This search goes through 10 crystals of two elements to find one with a refractive index of 1.47 within 0.01. The calculations use PBE in VASP, one crystal at a time. Earlier calculations provide the minimum direct gap for every candidate, as summarised below.

```
candidate  structure  minimum direct gap (eV)
SnO2             R32                    2.026
SrS        rock salt                    2.968
TiO2           Fd-3m                    3.233
SnO2          P6_222                    1.854
NaCl       rock salt                    5.001
NaF        rock salt                    6.087
SiO2          P6_322                    5.478
SiO2           P2_13                    5.596
MgO           P6_3mc                    3.464
CsF        rock salt                    5.537
```

For crystals of two elements, previous results indicate that the refractive index is mostly lower where the minimum direct gap is larger. This trend is used to choose candidates.

1. The first candidate is SrS, and its refractive index comes out as 2.16.
2. That is above the target, so we choose NaF, whose minimum direct gap of 6.087 eV is larger. It gives 1.36.
3. From a linear estimate through the last two results, the target lies near a minimum direct gap of 5.658 eV. The closest remaining candidate is SiO2 (P2_13), at 5.596 eV, which gives 1.48.

This crystal is the one sought, and the search ends with three runs in total.